**Tuning the volume per atom of Cu2HgGeS4 (I-42m) by biaxial strain in the (001) plane**

For Cu2HgGeS4 (I-42m), the biaxial strain in the (001) plane that gives a volume per atom of 19.700 Å³, within 0.006 Å³, is sought with SevenNet-0+D3(BJ) calculations in SevenNet. The search is limited to runs at 0, +0.75, +1.5 and +2.25 %.

The first run, at 0 %, gives 19.657 Å³. Because stretching a crystal usually gives it more volume, a value that is too low points to +1.5 %. That setting gives 19.746 Å³. A straight line through the last two runs reaches the target at about +0.72 %. The nearest available setting, +0.75 %, gives 19.704 Å³. That meets the target of 19.700 Å³ within tolerance. The search stops here, after three runs.